This entry identifies which of 9 crystals that contain palladium has a longitudinal speed of sound of 4.502 km/s, within 0.050 km/s. It calculates the longitudinal speed of sound for one candidate at a time with MACE-MPA-0 in MACE.

The table below lists the mean nearest-neighbour distance for each candidate, taken from earlier calculations.

```
candidate   structure  mean nearest-neighbour distance (Å)
FePdAs2Se2       P2_1                                 2.40
NiPd          WC type                                 2.63
Co2PdRuSi8       P2/m                                 2.33
PdSi            P2_13                                 2.51
InPd5           P-62m                                 2.83
AgAu3Pd4         C2/m                                 2.85
CoPd8          I4/mmm                                 2.73
Al2Pd           P-62m                                 2.61
Fe7CoNi5Pd       P4mm                                 2.53
```

In earlier results for crystals that contain palladium, the longitudinal speed of sound is mostly lower when the mean nearest-neighbour distance is larger. The candidates are chosen with this in mind.

The search starts with Fe7CoNi5Pd, whose longitudinal speed of sound comes out at 5.537 km/s. Too high. A candidate with a larger mean nearest-neighbour distance follows, namely CoPd8 at 2.73 Å, and yields 4.521 km/s. The search ends here, after two runs, with this crystal as the answer.